The target is a mean nearest-neighbour distance of 3.35 Å, within 0.05 Å, among 15 crystals that contain lanthanum. Calculations with r2SCAN in VASP were done for one candidate at a time. The table below gives the mean atomic mass of every candidate, which was known beforehand.

```
candidate          mean atomic mass (u)
LaScB2S6 (R-3)                    39.78
La3Te2S (I4/mmm)                 117.33
La3Pt3As4 (I-43d)                130.17
La2ScGaO6 (Fm-3m)                 48.85
La2Hg (P6_3/mmc)                 159.47
LaPt3B (P6/mmm)                  146.99
La5Sb3 (P6_3/mcm)                132.48
LaGeNO2 (Pmma)                    51.51
La2TaNbO8 (P2)                    56.64
LaLu2YO6 (Pm)                     67.38
La5Bi3 (P6_3/mcm)                165.19
La2Zn3Pt3 (Amm2)                 132.40
La2B4BrClO8 (P1)                  35.28
LaLuMgO4 (I4mm)                   57.45
La2TeO2 (I4/mmm)                  87.48
```

The choice of candidates was guided by earlier results for crystals that contain lanthanum, in which a higher mean atomic mass is mostly accompanied by a larger mean nearest-neighbour distance.

For the first candidate, LaScB2S6, the mean nearest-neighbour distance is 2.00 Å.

As this is too low, a crystal with a higher mean atomic mass was needed, and La2Hg, at 159.47 u, gives 3.32 Å.

This is within the tolerance, so this crystal is the one that was being looked for.